**Finding the number of layers at which MgCl2 (CdI2 type) reaches a set band gap**

At which number of layers does the band gap of MgCl2 (CdI2 type) reach 5.97 eV, within 0.02 eV? I answer this with rVV10 calculations in Quantum ESPRESSO. The crystal structures used here had been relaxed beforehand with PBE+D3(BJ). Runs are possible at 1, 2, 3 and 4 layers, and at no settings outside this list.

My first run is at 4 layers and gives 5.52 eV. Because the first run, at the end of the range, gave a value that was too low, I could only move in one direction. I chose 3 layers and obtained 5.60 eV. That moved toward the target without reaching it. I continue in the same direction to 1 layer and get 5.96 eV. This result is close enough to the target of 5.97 eV, and I end the search after three runs.